Which of 13 crystals of two elements has a Debye temperature of 177 K, within 10 K? The Debye temperature was calculated with RPBE in GPAW, one candidate at a time. The mean nearest-neighbour distance of each candidate is known from earlier calculations and listed below.

```
candidate           mean nearest-neighbour distance (Å)
LaP (rock salt)                                    3.05
ScPt (CsCl type)                                   2.88
ScN (rock salt)                                    2.27
SiSn (zinc blende)                                 2.65
Si3As4 (P-43m)                                     2.44
HfRu (CsCl type)                                   2.83
HfPt (CsCl type)                                   2.91
SiGe (P-6m2)                                       2.44
NiSi2 (fluorite)                                   2.38
LaBi (rock salt)                                   3.36
InAs (rock salt)                                   2.90
ScRu (CsCl type)                                   2.80
InN (rock salt)                                    2.37
```

Among crystals of two elements, a larger mean nearest-neighbour distance has mostly gone with a lower Debye temperature in earlier results, and the search uses this.

The first candidate is HfRu, whose Debye temperature comes out at 339 K. That is too high, so a crystal with a larger mean nearest-neighbour distance comes next: LaP, with a mean nearest-neighbour distance of 3.05 Å. It gives 318 K. The result lies above the target. We therefore moved to a larger mean nearest-neighbour distance and tried LaBi (3.36 Å), which gives 178 K. The search is finished: this is the crystal that was sought, found after three runs.